# Adjusting the biaxial strain in the (0001) plane to reach a wanted density in InAlSb2 (P3m1)

We want the biaxial strain in the (0001) plane at which InAlSb2 (P3m1) has a density of 5.26 g/cm³. A deviation of up to 0.01 g/cm³ is acceptable. The calculations use PET-OMAD-S+D3(BJ) in UPET 0.3.1. Only the settings -1, -0.5, 0, +0.5 and +1 % are available for the calculations.

A first calculation at 0 % yields 5.23 g/cm³.

Physics helps here: stretching a crystal usually lowers its density. The current value is too low. So we move to -0.5 %. Its result is 5.26 g/cm³.

That is close enough to 5.26 g/cm³. No further run is needed.